At which pressure does the Fermi velocity of AlCuAg2 (P4/mmm) reach 11.684 ×10⁵ m/s, within 0.009 ×10⁵ m/s? rSCAN calculations in VASP answer this. The geometries were relaxed with PBEsol prior to these calculations. The entries for this crystal cover 0, 4, 8 and 16 GPa and no other settings.

First run: 0 GPa, giving 11.628 ×10⁵ m/s. A value below the target at the end of the range leaves only one direction open. The run with 8 GPa comes next and gives 11.727 ×10⁵ m/s.

By linear estimate from the last two runs, the target lies near 4.5 GPa. The run at 4 GPa, the closest setting available, gives 11.681 ×10⁵ m/s. This satisfies the tolerance. No more settings are tried.